This entry identifies which of 9 crystals that contain iron has a degree of spin polarisation near the Fermi level of 78 %, within 1 %. It calculates the degree of spin polarisation near the Fermi level for one candidate at a time with RPBE in GPAW 26.7.0. The calculations use crystal structures relaxed beforehand with another method, PBEsol.

For every candidate, the mean atomic mass is already known and appears in the table.

```
candidate	mean atomic mass (u)
FeGe (P6/mmm)	64
MgFeCuMo (P4mm)	60
Fe2Co3Ni3 (R-3m)	58
Ti2MnFeO6 (R3)	30
TiFeSb2O6 (Pmm2)	44
FeCoB2 (Pmn2_1)	34
Fe2Co3Pt3 (R-3m)	109
FeNi (R-3m)	57
FeCu (P4/mmm)	60
```

Among crystals that contain iron, a higher mean atomic mass mostly goes with a lower degree of spin polarisation near the Fermi level, according to earlier results. The search uses this to choose candidates.

The search starts with FeCoB2, whose degree of spin polarisation near the Fermi level comes out at 69 %. Too low. A candidate with a lower mean atomic mass follows, namely Ti2MnFeO6 at 30 u, and yields 78 %. This matches the target of 78 %, and the search ends after two runs.